To find the biaxial strain in the (001) plane that brings the maximum zone-centre phonon frequency without LO shift of Ta2O5 (Cmmm) to 880.1 cm⁻¹ (within 7.0 cm⁻¹), I ran a series of PBEsol calculations in the unnamed code. Runs are only possible at -1.6, -0.8, 0, +0.8 and +1.6 %, so I'll stick to those.

At 0 % the first calculation gives 848.6 cm⁻¹.

That falls short of the target. With only one run the direction is unknown, so I checked +1.6 %, which gives 779.9 cm⁻¹.

Fitting a straight line to the last two points puts the target near -0.73 %, so I ran the closest available setting, -0.8 %, and got 884.9 cm⁻¹.

This is close enough to 880.1 cm⁻¹, so no further runs were needed.